# The uniaxial stress of Sc4InN5 (R-3m) as a function of strain along [11-20] under uniaxial stress

At which strain along [11-20] under uniaxial stress does the uniaxial stress of Sc4InN5 (R-3m) reach 4.90 GPa, within 0.60 GPa? We answer this with r2SCAN calculations in VASP 6.6.1. Only the settings -1.5, -0.75, +0.75 and +1.5 % are available for runs.

The first run, at -1.5 %, gives -6.03 GPa. It is known that more stretching needs more tensile stress. The value so far is too low, so the next run uses -0.75 %, with a result of -3.01 GPa. From the last two runs, a linear estimate gives roughly +1.21 %. The nearest setting is +1.5 %, with a result of 5.29 GPa. The value is close enough to the target, so the search ends after three runs.